## Search over share of O replaced by N for a target lattice parameter a in ZrSiO4 (I4_1/a)

At which share of O replaced by N does the lattice parameter a of ZrSiO4 (I4_1/a) reach 4.7879 Å, within 0.0020 Å? Calculations with PET-OMat-S in UPET answer this. At settings other than 0, 3.12, 6.25 and 12.5 %, no runs can be done.

The search begins at 12.5 %, with a result of 4.8057 Å.

Starting from an extreme setting gave a value that was too high. That leaves settings on one side only, and 3.12 % comes next, with a result of 4.7794 Å.

Drawing a straight line through the last two points puts the target near 6.2 %, so 6.25 % comes next and gives 4.7883 Å.

This falls within the tolerance, so the search for 4.7879 Å ends with three runs.